## Finding the share of Si replaced by Sn that gives SiC (zinc blende) the density we want

For SiC (zinc blende), we look for the share of Si replaced by Sn that brings the density to 5.55 g/cm³, within 0.20 g/cm³. Each run uses PET-OMat-S+D3(BJ) in UPET. We can only run calculations at 0, 25, 50, 75 and 100 %, so those are the settings we have to work with.

At 0 %, our first calculation gives 3.25 g/cm³. Starting at an end of the range, we get a value that is too low. That leaves one direction to search in. 50 % comes next and gives 5.50 g/cm³. That is within the tolerance, so we stop here after two runs.